At which biaxial strain in the (001) plane does the strain normal to the plane of ZrHfO4 (Pc) come to 0.600 %, within 0.100 %? This was determined from r2SCAN calculations performed in VASP 6.6.1. Runs are available at -1.6, -0.8, +0.8 and +1.6 % and at no other settings.

The first run was performed at -1.6 % and gave 1.087 %. It is known that a crystal that is stretched in a plane usually gets thinner across it. With the current value too high, the search moved to -0.8 %, where the result was 0.542 %. With this value inside the tolerance, the search was concluded.